This search targets a mean nearest-neighbour distance of 1.416 Å, within 0.003 Å, for C (P6_3/mmc). The variable is the biaxial strain in the (0001) plane, and rev-vdW-DF2 calculations in VASP supply each value. Runs are available at -1, 0, +1 and +2 % and at no other settings.

At 0 %, the first calculation yields 1.424 Å.

The search now has a value that is too high. Because stretching a crystal usually moves its atoms apart, it turns to -1 %, and this run produces 1.409 Å.

The target of 1.416 Å falls between the results for -1 % and 0 %, and no setting lies between these two. Neither result is within the tolerance. The best available choice is -1 %, with 1.409 Å, while a straight line between the two results reaches the target at about -0.5 %.